At what strain along [0001] under uniaxial stress does the band gap of ScAlO3 (R32) reach 4.255 eV, to within 0.007 eV? We answer this with PBEsol calculations in VASP. Calculations are available only at -2, -1, 0, +1 and +2 %, so the answer has to be one of these settings.

Starting at 0 %, we find 4.359 eV. The value is above the target. With only one point we cannot tell the direction, so we try +1 % as well, which gives 4.376 eV. The last step went the wrong way, so the next run is at -1 %, on the other side. It gives 4.324 eV. The step helped but was too small, so we continue to -2 % and find 4.257 eV. This lies within the tolerance, so 4.255 eV counts as reached after four runs in total.